Screening crystals of two elements by density

We calculate the density of 14 crystals of two elements one by one with PBE in Quantum ESPRESSO until one reaches 6.875 g/cm³ within 0.400 g/cm³.

For all candidates, the mean atomic mass is known in advance, as the following table shows.

```
candidate,structure,mean atomic mass (u)
Nb5Ge3,I4/mcm,85
MnTe,rock salt,91
YTe,rock salt,108
SrTe,rock salt,108
CaLi3,Cu3Au type,15
SiC,Cm,20
CuRu3,P-6m2,92
CaIn,CsCl type,77
NbAu,CsCl type,145
Al2O3,C2/m,20
Ge7Sn,P3m1,78
LiC,Immm,9
InAg,CsCl type,111
BeF2,P6_222,16
```

The choice follows a trend from earlier results for crystals of two elements: where the mean atomic mass is higher, the density is mostly higher as well.

The first candidate is LiC, and its density comes out as 1.340 g/cm³. We continue with CaIn, whose mean atomic mass is higher at 77 u, because the last result is too low. This yields 4.459 g/cm³. The last two results, joined by a straight line, point to a mean atomic mass of about 130 u. Among the candidates left, NbAu with 145 u is nearest, and its result is 13.227 g/cm³. Drawing a straight line through the two latest results, we expect the target at a mean atomic mass of about 96 u. We take CuRu3, at 92 u the closest left, and obtain 11.272 g/cm³. The result is too high. A lower mean atomic mass points to Ge7Sn, with 78 u, and the calculation gives 5.120 g/cm³. A linear estimate from the last two results places the target near a mean atomic mass of 82 u. The nearest remaining candidate is Nb5Ge3 (85 u), which yields 8.351 g/cm³. None of the untried candidates has a mean atomic mass between 78 u and 85 u, the range in which the results so far and the search rule place the wanted crystal. The search therefore ends after six runs without finding it. The closest value belongs to Nb5Ge3, at 8.351 g/cm³.